# Search over isotropic strain for a target volume per atom of Mg2Sn (Fm-3m)

Calculations with LDA in the unnamed code are used to find the isotropic strain at which the volume per atom of Mg2Sn (Fm-3m) comes to 22.70 Å³, within 0.07 Å³. Only the settings -3, -2.5, -2, -1.5, -1, -0.5, 0, +0.5, +1, +1.5, +2, +2.5 and +3 % are available for the runs.

A first run was made at 0 %, giving 24.66 Å³.

It is known that a stretched lattice has more volume per atom. As the current value is too high, -2 % is chosen for the next run, and a value of 23.21 Å³ is obtained.

The linear estimate based on the last two runs is about -2.70 %. Since -2.5 % is the nearest available setting, it was chosen, giving 22.86 Å³.

The direction of the last step was correct, but it did not go far enough. At -3 %, further on, 22.51 Å³ was obtained.

No available setting meets the tolerance. The results for the neighbouring settings -3 % and -2.5 % enclose the target of 22.70 Å³, and the closer of the two is obtained with -2.5 %, at 22.86 Å³. Linear interpolation between them places the target at about -2.73 %.